## Finding a target longitudinal speed of sound among crystals of space group R3

Calculations with SevenNet-0 in SevenNet are used to identify which of 8 crystals of space group R3 reaches a longitudinal speed of sound of 6.72 km/s, within 0.10 km/s, by taking the candidates one at a time.

Before the search begins, it helps to recall the mean nearest-neighbour distance of each candidate, which earlier calculations have already provided. These values are given in the following table.

```
candidate  mean nearest-neighbour distance (Å)
CsNaPb2F6                                2.496
ScAl3O6                                  1.898
ScIn3O6                                  2.130
ScGa3O6                                  1.963
Li2TaBiO6                                2.003
GaInBi2O6                                2.125
FeSnBi2O6                                2.139
Li7HfO6                                  1.958
```

For crystals of space group R3, earlier results suggest that the mean nearest-neighbour distance and the longitudinal speed of sound tend to move in opposite directions: a larger mean nearest-neighbour distance mostly comes with a lower longitudinal speed of sound. This guides the choice of candidates.

We start with GaInBi2O6, for which the calculation gives 4.15 km/s. Being below the target, the result points toward a smaller mean nearest-neighbour distance, so we calculate ScAl3O6 (1.898 Å) and find 9.41 km/s. A straight line through the last two results puts the target at a mean nearest-neighbour distance of about 2.014 Å. Of the candidates left, Li2TaBiO6 comes nearest, at 2.003 Å, and it gives 4.87 km/s. A linear estimate from the last two results places the target at a mean nearest-neighbour distance of roughly 1.960 Å. Among those left, Li7HfO6, with 1.958 Å, is nearest, and its result is 5.87 km/s. The results gathered so far, read alongside the rule that steered the search, point to a mean nearest-neighbour distance somewhere between 1.898 Å and 1.958 Å for the crystal we are looking for. None of the remaining candidates lies in that range, so the search stops here. Of all the crystals computed, Li7HfO6 came nearest, at 5.87 km/s.